**Selecting a crystal from crystals that contain vanadium by its elastic constant C44**

Which of 11 crystals that contain vanadium has an elastic constant C44 of 155.87 GPa, within 8.00 GPa? The elastic constant C44 is calculated for one candidate at a time with r2SCAN in VASP 6.6.1. The following table gives the volume per atom of the candidates, as obtained in earlier calculations.

```
candidate          volume per atom (Å³)
VN (NiAs type)                     8.49
V2W (cubic Laves)                 14.10
VO (Pm-3m)                         9.88
VSi (rock salt)                   14.45
VO2 (Fd-3m)                       11.25
V2Ga (I4/mmm)                     13.72
V2In (I4/mmm)                     15.92
NbV3C4 (Pm-3m)                     9.61
VO2 (rutile)                       9.76
Hf3VC4 (Pm-3m)                    11.66
VC (rock salt)                     8.93
```

Previous results for crystals that contain vanadium point to a common trend, in which candidates with a larger volume per atom mostly have a lower elastic constant C44. This trend is used to pick the next candidate.

For the first candidate, VC, the calculation gives 212.82 GPa. To bring the value down, the next candidate should have a larger volume per atom. The choice is VO2 (Fd-3m), at 11.25 Å³, which gives 24.27 GPa. The last two results, joined by a straight line, meet the target at a volume per atom of about 9.63 Å³. Of the remaining crystals, NbV3C4 (9.61 Å³) is closest. It gives 200.30 GPa. By a straight line through the two latest results, the target lies near a volume per atom of 10.02 Å³. So next is VO, at 9.88 Å³: 126.25 GPa. Since the value is too low, a candidate with a smaller volume per atom is chosen next. This is VO2 (rutile), whose volume per atom is 9.76 Å³, and its result is 131.36 GPa. The search over five runs did not find the crystal it was looking for. Based on the guiding rule and the values obtained, its volume per atom should lie between 9.61 Å³ and 9.76 Å³. No untried candidate falls in this window. The value closest to the aim was 131.36 GPa, for VO2 (rutile).